We want the thickness of a film with (100) faces at which BaHCl (P4/nmm) has an electron affinity of 1.28 eV, within 0.02 eV. To find it, runs are made with PBE in CP2K 2026.2. The calculations use structures that had previously been relaxed with PBEsol. Calculations can be run only at the following settings: 4.3, 6.5, 8.7 and 10.9 Å.

The search starts at 10.9 Å. The result there is 1.21 eV. With the first run already at an end of the range and its value too low, there was just one direction left to go. Moving that way to 8.7 Å gave 1.24 eV. Moving in the same direction, since the last step did not go far enough, we try 4.3 Å and obtain 1.53 eV. Between 4.3 Å and 8.7 Å the value passes through the target. A run at 6.5 Å, within that range, gives 1.28 eV. The result falls within the tolerance, so no further runs are needed. In all, four runs were made.